This search looks for the biaxial strain in the (10-10) plane at which the volume per atom of SiGe (P-6m2) hits 22.8 Å³ to within 0.1 Å³, using PBE as implemented in GPAW. Only 0, +0.8, +1.6 and +2.4 % are available as settings for a run.

At 0 % the result is 22.1 Å³. The value so far is too low. Since stretching a crystal usually gives it more volume, the next setting to try is +1.6 %, which gives 22.6 Å³. A linear estimate from the last two runs points to about +2.24 %. We run at the closest available setting, +2.4 %, and get 22.9 Å³. That is close enough to 22.8 Å³ to count, so the search ends after three runs.